## Biaxial strain in the (0001) plane as a control on the density of Ga (R-3m)

We ask at which biaxial strain in the (0001) plane the density of Ga (R-3m) reaches 5.464 g/cm³, within 0.010 g/cm³, and answer this with PET-MAD-S 1.6 calculations in UPET. No settings other than -2.25, -1.5, -0.75 and 0 % were considered in the runs.

The first run, at 0 %, gives 5.394 g/cm³.

The current value is too low, and the physics offers a clear guide here: stretching a crystal usually lowers its density. Following this, the search turns to -1.5 %, where the value is 5.530 g/cm³.

A straight line through the last two runs reaches the target at about -0.77 %. The nearest available setting is -0.75 %, which gives 5.462 g/cm³.

The value falls within the tolerance, and the search stops here, having used three runs.